Among 10 crystals of space group P2_1/m that contain nitrogen, I searched for one with a lattice parameter c of 7.9300 Å, within 0.0600 Å. The calculations used optB88-vdW in CP2K, one candidate per run.

The candidates and their known mean atomic mass:

| candidate | mean atomic mass (u) |
|---|---|
| Sc3AlN4 | 27.23 |
| BaCSNCl | 46.17 |
| HfTiBr2N2 | 69.03 |
| Si2SnN4 | 32.99 |
| BaCSIN | 64.46 |
| ZrSi2N4 | 29.06 |
| Si2GeN4 | 26.40 |
| HfSi2N4 | 41.53 |
| HfTiN2Cl2 | 54.21 |
| Si2PbN4 | 45.63 |

Earlier results for crystals of space group P2_1/m that contain nitrogen show that those with a higher mean atomic mass mostly have a larger lattice parameter c. I used that to choose among the candidates.

Si2PbN4 came first. Its lattice parameter c is 8.4114 Å.

The value is too high. Next came HfSi2N4, with a lower mean atomic mass of 41.53 u. That gives 7.9320 Å.

That matches the target of 7.9300 Å. The search ends with this crystal, after two runs.